Here we search for the strain along [0001] under uniaxial stress that gives InCuO2 (R-3m) a band gap of 0.35 eV, within 0.01 eV. Each run is a calculation with PBE in VASP. We can only run the calculations at the following settings: -3, -2, -1 and 0 %. Values in between are not available.

For a start, we try 0 %, which gives 0.24 eV.

Here is what we know so far: the first run used the end of the range, and its value is too low. The remaining settings all lie on one side of it. Trying -1 % next, we get 0.29 eV.

A linear estimate based on the last two runs points to about -2.2 %. At -2 %, the nearest available setting, the result is 0.35 eV.

This result is within the tolerance, and we are done after three runs.

To sum up, this table shows each run we made, in the same order as in the text.

| strain (%) | band gap (eV) |
|---|---|
| 0 | 0.24 |
| -1 | 0.29 |
| -2 | 0.35 |